## Finding the thickness of a film with (110) faces that gives Mg3BN3 (P4/mmm) a target band gap

At what thickness of a film with (110) faces does the band gap of Mg3BN3 (P4/mmm) come to 1.11 eV, within 0.03 eV? To find out, we ran PBEsol calculations in SIESTA 5.4.2 at several settings. Structure relaxation was done separately with HSE06 before the calculations shown here. Because runs can only be done at 4.4, 6.5, 8.7 and 10.9 Å, the question has to be settled at one of these settings.

The first run, at 10.9 Å, gives 0.56 eV. Since the extreme setting we began with gave a value that was too low, the search could only proceed in one direction. Running 8.7 Å next gave 0.66 eV.

Since the last run approached the target without reaching it, we move on to 6.5 Å and obtain 0.70 eV. The direction is right but the step was too small. Going further to 4.4 Å gives 1.10 eV. With that, the result sits within the tolerance of the target, and the search closes after four runs.

The runs discussed so far are summarised below, from first to last.

```
thickness (Å)  band gap (eV)
10.9                    0.56
8.7                     0.66
6.5                     0.70
4.4                     1.10
```